Searching among crystals of space group Immm for a chosen density

Which of 11 crystals of space group Immm has a density of 10.0 g/cm³, within 0.3 g/cm³? Calculations with PBEsol in VASP, one candidate at a time, can find out. The mean atomic mass of every candidate is already known and is listed below.

```
candidate	mean atomic mass (u)
Ti2Pt	96.94
K2PdS2	49.75
Zr3SiO8	35.81
VW2Si6	65.24
Na3BrCl2	36.63
NbV2SnO8	36.79
Cr3B4	28.46
Zn3Se2S	64.36
Sr2PbO3	71.74
Ni2Pd	74.60
Nb2WCN2	68.28
```

A useful pattern holds for crystals of space group Immm in earlier results: a higher mean atomic mass mostly comes with a higher density. The search starts with NbV2SnO8, which gives 5.6 g/cm³. To bring the value up, a crystal with a higher mean atomic mass is chosen: Sr2PbO3, at 71.74 u. It gives 6.9 g/cm³. Since the value is below the target, Ti2Pt follows, its mean atomic mass of 96.94 u being higher. It returns 10.0 g/cm³. That matches the target of 10.0 g/cm³, so this crystal is the one sought.